At which strain along [010] under uniaxial stress does the uniaxial stress of HfSnO4 (Cmmm) come to -4.7 GPa, within 0.8 GPa? This was answered with PBEsol calculations in VASP 6.6.1. Runs were possible only at -2, -1, +1 and +2 %.

A first calculation at +1 % returned 4.0 GPa. The last value came out too high. As more stretching needs more tensile stress, the appropriate side was clear, and -1 % produced -4.2 GPa. That met the target of -4.7 GPa within the tolerance, which closed the search.